### Screening of films with (100) faces that contain germanium for work function

This memo describes a search among 10 films with (100) faces that contain germanium for one with a work function of 3.744 eV, within 0.050 eV. Candidates are calculated one by one with PBEsol in GPAW 26.7.0.

The candidates and their mean nearest-neighbour distance, as obtained in earlier calculations, are listed in the table below.

```
candidate        crystal structure   film  mean nearest-neighbour distance (Å)
YTiGe(100)                  P4/nmm  8.0 Å                               2.7288
PtIrGe2(100)                Pmn2_1  7.4 Å                               2.4360
WGe2(100)                   I4/mmm  6.6 Å                               2.6213
Si5Ge4C(100)                  Imm2  7.5 Å                               2.1860
NaAlGe(100)                 P4/nmm  6.2 Å                               2.7396
CaGeBP(100)                 P4/nmm  6.0 Å                               2.2118
NiPd2RuGe2(100)             P4/nmm  7.3 Å                               2.4367
SiGe2C(100)                 Pmn2_1  7.7 Å                               2.0644
Ge2SnPb(100)                Pmn2_1  6.6 Å                               2.7103
Ba3Ge2(100)               P4_32_12  6.2 Å                               3.0245
```

Previous results for films with (100) faces that contain germanium suggest that a larger mean nearest-neighbour distance is mostly accompanied by a smaller work function. The next candidate is chosen on this basis.

1. A first calculation, for Ge2SnPb(100), gives 4.693 eV.
2. To lower the result, the next crystal has a larger mean nearest-neighbour distance: NaAlGe(100), at 2.7396 Å. Its calculation gives 3.712 eV.

This is the crystal in question, and no further candidates are examined.